This section determines the share of N replaced by P at which Y3InN4 (Pm-3m) has a mean nearest-neighbour distance of 2.593 Å, to within 0.020 Å, using PBEsol calculations in GPAW. I could run the calculations only at the following settings: 0, 25, 50, 75 and 100 %.

The starting point was 25 %, where the value came out as 2.444 Å.
The result lay below the target, and with only one run the direction was unclear. A run at 0 % gave 2.405 Å.
That step took the value away from the target. The next run was at 50 %, on the opposite side, and gave 2.600 Å.
With this value inside the tolerance, I ended the search, having made three runs.
An interpolation between the runs places the exact value of 2.593 Å at about 48.9 %.